Among 11 crystals that contain scandium, we look for one with an elastic constant C11 of 115.5 GPa within 10.0 GPa. PET-OMat-S calculations in UPET handle one candidate after the other. The table below shows the volume per atom of each candidate, as found in earlier calculations.

```
candidate    structure  volume per atom (Å³)
ScIr3       Cu3Au type                15.357
Sc2Ga2InN5         R3m                11.134
NaLi6Sc           R-3m                22.146
Sc2GaFe3      P6_3/mmc                14.785
Sc2Te2Se         P-6m2                30.901
YScSn           I4/mmm                26.692
ScTe         rock salt                25.629
YScN2            P-3m1                13.109
ScTiInC          P-6m2                16.813
ScFe2RuO6           R3                11.021
Sc6AlGaC2       P4/mmm                18.200
```

In earlier results, crystals that contain scandium whose volume per atom is larger mostly show an elastic constant C11 that is lower. The choice of candidates relies on this.

The first candidate is YScN2, with an elastic constant C11 of 342.6 GPa. That is too high, so the next candidate has a larger volume per atom: YScSn, at 26.692 Å³. It gives 90.8 GPa. A linear estimate through the last two results gives a volume per atom of about 25.360 Å³ for the target. ScTe, at 25.629 Å³, comes closest among those left and yields 146.2 GPa. After three runs, the search stops with no crystal found. The results and the search rule place the volume per atom of the wanted crystal between 25.629 Å³ and 26.692 Å³. No untried candidate lies in this interval. The nearest value comes from YScSn, with 90.8 GPa.